The aim is to find, among 11 crystals that contain antimony, one with a mean nearest-neighbour distance of 3.0759 Å, within a tolerance of 0.0300 Å. The calculations use PBEsol in SIESTA and are done one candidate at a time.

The table below gives the mean atomic mass of every candidate, which is known beforehand.

```
candidate             mean atomic mass (u)
Sr3SbN (Pm-3m)                        79.7
CsSb2 (cubic Laves)                  125.5
ZnGeSbP (I2_12_12_1)                  72.7
In6SbAsP4 (Pm)                        84.1
CdCoSb2S2 (Pm)                        79.8
YSb (rock salt)                      105.3
AlSbP2 (Cm)                           52.7
Li2CdSb (Heusler)                     62.0
MgSnSb2 (Ima2)                        96.6
SiGe5Sb8 (Pm)                         97.5
BaSb2 (P6/mmm)                       127.0
```

In earlier results for crystals that contain antimony, the mean nearest-neighbour distance was mostly larger when the mean atomic mass was higher. The next candidate is chosen with this in mind.

The first candidate is MgSnSb2, whose mean nearest-neighbour distance comes out at 2.9602 Å.

Since the value falls short of the target, SiGe5Sb8 was taken next because of its higher mean atomic mass of 97.5 u. The result is 2.6747 Å.

The result for SiGe5Sb8 moved away from the target, against the rule of thumb, so the mean atomic mass is not all that counts. The search continues. Since the value falls short of the target, CsSb2 was taken next because of its higher mean atomic mass of 125.5 u. The result is 3.5130 Å.

A straight line through the last two results puts the target at a mean atomic mass of about 110.9 u. Of the remaining candidates, YSb comes nearest (105.3 u), and it gives 3.0609 Å.

This crystal is the one the search was for. It took four runs to find it.